The question is which of 17 crystals that contain bromine has a maximum zone-centre phonon frequency without LO shift of 200.34 cm⁻¹, within 8.00 cm⁻¹. I calculate the maximum zone-centre phonon frequency without LO shift with LDA in CP2K 2026.2, one candidate at a time.

From earlier calculations I already have the volume per atom of every candidate. They are listed here.

```
candidate           structure  volume per atom (Å³)
K2Ge2Br3Cl3             P-4m2                 28.45
MoPBr                   P-6m2                 17.64
Cr2AsIBr2                Pmm2                 23.71
InCuBr4                  P2/m                 25.15
Cr2SbIBr2                Pmm2                 25.12
In2IBr                   Amm2                 31.47
Ca2PBr                  P-6m2                 30.05
Zn2PBr                  P-6m2                 21.05
ZnCdBr2Cl2                 Cm                 23.76
In3Br2Cl                P-6m2                 30.83
La2I3Br3                 Amm2                 32.78
RbPbBr3      cubic perovskite                 37.98
InBr                     Cmcm                 29.09
La2GeBr2                 R-3m                 31.56
Tl3Br2Cl                P-6m2                 32.36
Cd2AsBr                  P3m1                 29.61
MoAsBr                    R3m                 19.24
```

Earlier results for crystals that contain bromine show that those with a larger volume per atom mostly have a lower maximum zone-centre phonon frequency without LO shift. This relation guides the choice among the candidates.

First run: ZnCdBr2Cl2, giving 238.70 cm⁻¹. That is too high, so the next candidate should have a larger volume per atom. I chose InCuBr4, whose volume per atom is 25.15 Å³. It gives 205.95 cm⁻¹. That matches the target of 200.34 cm⁻¹, and the search ends after two runs.